The search covers 9 crystals that contain phosphorus. Target: a minimum optical phonon frequency of 39.08 cm⁻¹, tolerance 3.00 cm⁻¹. Each candidate is calculated separately with MACE-MPA-0 in MACE.

Bulk modulus for each candidate, from earlier calculations:

| candidate | structure | bulk modulus (GPa) |
|---|---|---|
| Al7As3P4 | R3m | 90.3 |
| Ag3PO3 | R3c | 72.4 |
| AlP | wurtzite | 91.9 |
| Ga5AsP4 | Imm2 | 79.3 |
| Al5As2P2N | R3m | 90.8 |
| Ta6As5P | P-62m | 218.5 |
| MnRuP2 | Pmn2_1 | 189.5 |
| Al5AsP2N2 | Cm | 106.2 |
| GaB2P3 | P3m1 | 109.5 |

The choice of candidate follows a trend seen in earlier results for crystals that contain phosphorus. There, a higher bulk modulus mostly comes with a higher minimum optical phonon frequency.

Starting with Ga5AsP4, the calculated minimum optical phonon frequency is 74.38 cm⁻¹.

The result is above the target, so the next candidate has a lower bulk modulus: Ag3PO3, at 72.4 GPa. It gives 38.63 cm⁻¹.

This crystal satisfies the requirement, so no further candidates are checked. Total: two runs.